## A mean nearest-neighbour distance target and a screen of crystals that contain hafnium

The question is which of 16 crystals that contain hafnium has a mean nearest-neighbour distance of 2.4883 Å, within 0.0300 Å. The mean nearest-neighbour distance is calculated with PBEsol in VASP 6.6.1, one candidate at a time. Each candidate's mean atomic mass is already available and listed here.

```
candidate	mean atomic mass (u)
ScZr3Hf4Si4Ge4 (Cm)	89.7
HfRuP (P-62m)	103.5
HfTaNbN3 (Amm2)	82.4
HfNbCr2Mo4 (P4/mmm)	94.9
NaHf2BiO6 (P4/mmm)	68.5
MgHfAg2Se4 (P-3m1)	91.8
HfSi5C6 (P3m1)	32.6
YHfCoNi (Pmc2_1)	96.3
Hf2TaC3 (P-3m1)	95.7
HfNb3N4 (Imm2)	64.2
HfV2N3 (P-3m1)	53.7
ScZrHf2 (Pmm2)	123.3
HfSn (Pnma)	148.6
HfTiTa4Nb4C10 (P2/m)	72.1
HfCo2W (P4/mmm)	120.0
HfTi2TaO8 (Imm2)	48.6
```

For crystals that contain hafnium, earlier results suggest that a higher mean atomic mass usually comes with a larger mean nearest-neighbour distance, so the choice follows that trend. First up is HfNbCr2Mo4, which gives 2.6843 Å. That is too high, so a crystal with a lower mean atomic mass comes next: HfTiTa4Nb4C10, whose mean atomic mass is 72.1 u. It gives 2.2096 Å. Drawing a straight line through the last two points, the target sits near a mean atomic mass of 85.5 u. The closest remaining candidate is HfTaNbN3 at 82.4 u, which gives 2.2241 Å. Too low. Moving to a higher mean atomic mass, the next candidate is MgHfAg2Se4 at 91.8 u, giving 2.4880 Å. With that, the search is over, since this crystal meets the target within tolerance.